**Biaxial strain in the (001) plane as a control on the mean nearest-neighbour distance of Al3Ag (P4/mmm)**

We want the mean nearest-neighbour distance of Al3Ag (P4/mmm) at 2.7836 Å, within 0.0020 Å. Calculations with PBEsol in GPAW 26.7.0 tell us which biaxial strain in the (001) plane achieves this. The answer has to come from a fixed set of settings, because runs are possible only at -3, -2, -1 and 0 %.

We start with 0 % and obtain 2.8227 Å.

So far the result is too high. We know that stretching a crystal usually moves its atoms apart. This points us to −2 %, and the run there gives 2.8109 Å.

We are moving toward the target, but too slowly. A run further on, at −3 %, gives 2.7822 Å.

We are now within the tolerance, so no further run is needed. The search takes three runs in total.

For exactly 2.7836 Å, interpolation between the runs suggests about −2.95 %.